For GeS (R3m), we search for the share of Ge replaced by Sb that gives a lattice parameter c of 9.4061 Å within 0.0600 Å. The runs use PBEsol in GPAW. Calculations are available only at 0, 6.25, 12.5 and 25 %.

Run one uses 12.5 % and gives 9.8198 Å. This exceeds the target. A single run gives no direction. At 6.25 %, the result is 9.5755 Å. A linear estimate from the last two runs gives about 1.9 %. We run at 0 %, the closest setting, and obtain 9.4153 Å. The result lies within the tolerance. The search ends after three runs.

The table below lists all runs in the order in which they were made.

| share replaced (%) | c (Å) |
|---|---|
| 12.5 | 9.8198 |
| 6.25 | 9.5755 |
| 0 | 9.4153 |